# Matching a required mean nearest-neighbour distance within crystals of space group Cm

For 12 crystals of space group Cm I look for a mean nearest-neighbour distance of 2.718 Å, allowing 0.020 Å. The mean nearest-neighbour distance is calculated in UPET with PET-OMat-S+D3(BJ), one candidate after another.

Known beforehand is the mean atomic mass of each candidate. It is listed here.

```
candidate     mean atomic mass (u)
BiSbTe2S                     123.6
GaSb2AsP2                     75.0
In3AsP2                       80.2
Al2In3SbP4                    64.4
Al6SbAs3P2                    47.5
ZrHfSe3S                      89.8
In6Te3Se2S                   105.1
Al2GaInS6                     43.1
GeSn2Se5S                     81.9
Mo4TeSe7                      88.7
InBi2SbTeSe5                 117.7
AlGaInN3                      42.3
```

For crystals of space group Cm, earlier results show that a larger mean nearest-neighbour distance mostly comes with a higher mean atomic mass. This guides my choice among the candidates.

I start with BiSbTe2S and obtain 2.904 Å. Too high. I therefore pick In6Te3Se2S, whose mean atomic mass is lower at 105.1 u, and obtain 2.718 Å. This crystal meets the target of 2.718 Å, so the search ends here.